We seek the share of In replaced by Ga that brings the lattice parameter a of VInGeC (single layer) to 2.886 Å. The tolerance is 0.004 Å. Calculations use PBEsol in VASP 6.6.1. Calculations are available only at 0, 33.3, 66.7 and 100 %.

We start at 33.3 %. This gives 2.912 Å. The result is too high. To find the direction, we run at 100 % and obtain 2.868 Å.

A linear estimate from the last two runs gives about 73 %. We run at 66.7 %, the closest setting, and obtain 2.887 Å. The target is reached within the tolerance. In total, three runs were made.

The runs are summarized below in the order performed.

| share replaced (%) | a (Å) |
|---|---|
| 33.3 | 2.912 |
| 100 | 2.868 |
| 66.7 | 2.887 |